Determination of the pressure at which ZrHfO4 (P4/mmm) reaches a specified minimum direct gap

The question addressed here is what pressure gives ZrHfO4 (P4/mmm) a minimum direct gap of 4.633 eV, within 0.005 eV. It is answered by a sequence of mBJ calculations in VASP. The calculations start from structures that had already been relaxed at the PBE level. Calculations are available only at the following settings: 0, 2, 4 and 8 GPa.

At 0 GPa, the initial calculation yields 4.606 eV. At the extreme setting used first, the value was too low. This leaves only the settings on one side to be tried. The run at 2 GPa gives 4.634 eV. This lies within the tolerance around the target of 4.633 eV, and the search ends after two runs.